The volume per atom of LiNiSO (R3m) depends on the pressure. Which pressure gives 10.6 Å³, within 0.1 Å³? PBE calculations in SIESTA 5.4.2 are used to find out. Runs are available only at 0, 4, 8 and 16 GPa.

Run 1 at 16 GPa gives 10.0 Å³. The value so far is too low. Since pressure lowers the volume per atom, the next setting is 8 GPa. It gives 10.6 Å³. This meets the target of 10.6 Å³. No further runs.